One candidate at a time, PBEsol calculations in Quantum ESPRESSO give the elastic constant C12 of 11 crystals that contain indium, until one reaches 63 GPa within 3 GPa. Known from earlier work, the formation energy of each candidate is shown below.

```json
[
  {"candidate": "AlIn4Sb5 (I-4m2)", "formation energy (eV/atom)": -0.0731},
  {"candidate": "InAs (zinc blende)", "formation energy (eV/atom)": -0.1976},
  {"candidate": "Ga2InSb2P (I-4m2)", "formation energy (eV/atom)": -0.1064},
  {"candidate": "ScInCu2O4 (P-3m1)", "formation energy (eV/atom)": -1.8020},
  {"candidate": "YAl2InO6 (P-3m1)", "formation energy (eV/atom)": -2.8310},
  {"candidate": "ScInN2 (R3m)", "formation energy (eV/atom)": -0.8781},
  {"candidate": "In2Ge (antifluorite)", "formation energy (eV/atom)": 0.1063},
  {"candidate": "GaInN2 (R3m)", "formation energy (eV/atom)": -0.2476},
  {"candidate": "Li2InPd (F-43m)", "formation energy (eV/atom)": -0.4948},
  {"candidate": "In4SbAs2P (R3m)", "formation energy (eV/atom)": -0.1373},
  {"candidate": "GaIn3Sb4 (P-43m)", "formation energy (eV/atom)": -0.0790}
]
```

For crystals that contain indium, previous calculations show a trend: as the formation energy rises, the elastic constant C12 mostly falls. A higher formation energy therefore suggests a lower elastic constant C12.

First comes InAs, whose elastic constant C12 is 45 GPa.

The result is below the target. We turn to Li2InPd, whose formation energy is lower at −0.4948 eV/atom, and obtain 63 GPa.

Li2InPd reaches 63 GPa, which meets the target of 63 GPa. This took two runs in total.